Using LDA in CP2K, I searched for the strain along [100] under uniaxial stress at which the minimum direct gap of La2ZrTiO7 (Cmc2_1) equals 2.860 eV, within a tolerance of 0.020 eV. The structures were not relaxed in these calculations but had been relaxed with PBEsol before. Only the settings -2, -1, 0, +1 and +2 % can be run, and no values in between.

The starting point was 0 %, where the result was 3.086 eV.

This value is too high. As one run does not show which way to go, I tried -1 % next, which gave 3.192 eV.

The last two runs, joined by a straight line, suggest about +2.1 %. At +2 %, the nearest setting available, the result was 2.813 eV.

The results at 0 % and +2 % bracket the target. The next run, at +1 % between them, gave 2.864 eV.

As this is within the tolerance, no further runs were needed. The search took four runs in total.

Between the runs, exactly 2.860 eV would lie at about +1.08 %, by interpolation.